# Which biaxial strain in the (110) plane gives Sr2SnO4 (I4/mmm) the mean nearest-neighbour distance I want

This page records a search for the biaxial strain in the (110) plane that brings the mean nearest-neighbour distance of Sr2SnO4 (I4/mmm) to 2.1223 Å (tolerance 0.0020 Å), using PBEsol in VASP. I have -1.6, -0.8, 0, +0.8 and +1.6 % to choose from when setting up runs, and nothing in between.

First run: 0 %, result 2.1407 Å.

The result so far is too high. Since stretching a crystal usually moves its atoms apart, I moved to -0.8 %, which gives 2.1311 Å.

The linear estimate from the last two points is about -1.53 %. I ran the closest available setting, -1.6 %, and got 2.1219 Å.

The target of 2.1223 Å is met within the tolerance, and the search stops.